The task is to identify which of 11 single layers that contain nitrogen has an electron affinity of 2.41 eV, within 0.08 eV. The electron affinity is calculated for one candidate at a time with PBE in VASP. Earlier calculations provide the mean nearest-neighbour distance for each candidate. These values are given in the following table.

```
candidate  mean nearest-neighbour distance (Å)
ZrBrN                                   2.3614
B4PN3                                   1.5178
AlB2N3                                  1.5214
GaAlN2                                  1.8163
Ga3AlN4                                 1.8284
AsN                                     1.9012
Ga2NCl                                  2.0043
Al3BN4                                  1.6244
HfNCl                                   2.3297
SbN                                     2.1063
Al2NCl                                  1.9477
```

Among single layers that contain nitrogen, a larger mean nearest-neighbour distance has in earlier results mostly gone with a larger electron affinity. The choice of candidates is guided accordingly. The first candidate is Ga2NCl, whose electron affinity comes out as 3.57 eV. The result lies above the target, so AlB2N3 is taken next because of its smaller mean nearest-neighbour distance of 1.5214 Å. It gives 1.62 eV. From a straight line through the previous two results, the target should lie at a mean nearest-neighbour distance of about 1.7170 Å. The nearest remaining crystal, Al3BN4 at 1.6244 Å, gives 2.40 eV. This crystal matches the target of 2.41 eV within the tolerance. The search ends after three runs.